Which of 11 crystals that contain nickel has a volume per atom of 9.541 Å³ (tolerance 0.200 Å³)? Candidates are evaluated sequentially with r2SCAN in VASP 6.6.1. The following table lists the known mean atomic mass of each candidate.

```json
[
  {"candidate": "TiAlCoNi (P4mm)", "mean atomic mass (u)": 48.12},
  {"candidate": "LiNi3Cu3Ge (Amm2)", "mean atomic mass (u)": 55.79},
  {"candidate": "NiCuPdSn (F-43m)", "mean atomic mass (u)": 86.84},
  {"candidate": "Ni3Si2Ge (Pmm2)", "mean atomic mass (u)": 50.81},
  {"candidate": "Ni2Ir5Si2Ge2 (P3m1)", "mean atomic mass (u)": 116.36},
  {"candidate": "Ni7PtSi8 (Cm)", "mean atomic mass (u)": 51.91},
  {"candidate": "CoNi2PtSi4 (Pm)", "mean atomic mass (u)": 60.47},
  {"candidate": "ScNiO3 (R-3c)", "mean atomic mass (u)": 30.33},
  {"candidate": "NiAu3 (Cu3Au type)", "mean atomic mass (u)": 162.40},
  {"candidate": "TmNiAs (half-Heusler)", "mean atomic mass (u)": 100.85},
  {"candidate": "NiSi2 (I4/mmm)", "mean atomic mass (u)": 38.29}
]
```

Earlier results for crystals that contain nickel show that a higher mean atomic mass mostly accompanies a larger volume per atom. This trend guides the choice of candidates. The search starts with TmNiAs: 18.180 Å³. Since the result is too high, the next candidate has a lower mean atomic mass. ScNiO3, with 30.33 u, gives 9.672 Å³. This crystal is therefore identified as the one sought, and no further candidates are examined.